The task is to find the strain along [111] under uniaxial stress at which Mg2CdAg (Heusler) has a volume per atom of 18.38 Å³. A deviation of 0.02 Å³ is allowed. Each run is a calculation with LDA, done in SIESTA 5.4.2. The runs can be done at -2, -1, 0, +1 and +2 %. No other settings are possible.

At 0 %, the first calculation gives 18.14 Å³. The value so far is too low. We know that stretching a crystal usually gives it more volume. So the next setting is +2 %, on the side this points to. It gives 18.38 Å³. With 18.38 Å³, the run at +2 % meets the target. The search is over after two runs.